The goal is a change in volume per atom of 5.75 %, within 0.30 %, and the candidates are 11 point defects in crystals that contain oxygen. Calculations with HSE06 in the unnamed plane-wave code are done for one candidate at a time. Previous calculations provide the distance to the site's neighbours for all candidates, summarised here.

\begin{tabular}{lrrr}
\hline
candidate & crystal structure & defect & mean distance to neighbours (Å) \\
\hline
SrTiO3 & I4/mcm & Se-doped, cell of 40 atoms & 2.34 \\
BaAl2O4 & P6\_322 & 25\% Pb & 2.17 \\
Ba2In2O5 & Ima2 & Se-doped, cell of 36 atoms & 2.52 \\
SrSc2O4 & Cmcm & Bi-doped, cell of 42 atoms & 2.33 \\
Ba3TiTa2O9 & P-3m1 & Cl-doped, cell of 45 atoms & 2.40 \\
Sr2TiO4 & I4/mmm & W-doped, cell of 63 atoms & 1.96 \\
Si2N2O & Cmc2\_1 & Mo-doped, cell of 60 atoms & 1.93 \\
CuScO2 & P6\_3/mmc & Y-doped, cell of 32 atoms & 2.23 \\
Y2Si2O7 & C2/m & B-doped, cell of 33 atoms & 1.49 \\
SiSn6O8 & F-43m & 16.7\% Ge & 1.87 \\
Ga2O3 & C2/m & Ni-doped, cell of 30 atoms & 1.84 \\
\hline
\end{tabular}

For point defects in crystals that contain oxygen, earlier results indicate that the change in volume per atom is mostly larger where the distance to the site's neighbours is larger. The choice of candidates follows this trend.

The search begins with Mo-doped Si2N2O. Its change in volume per atom is 1.48 %. This is too low, so the next candidate has a larger distance to the site's neighbours: Se-doped SrTiO3, whose distance to the site's neighbours is 2.34 Å. It gives 5.88 %. This is the crystal the search was looking for.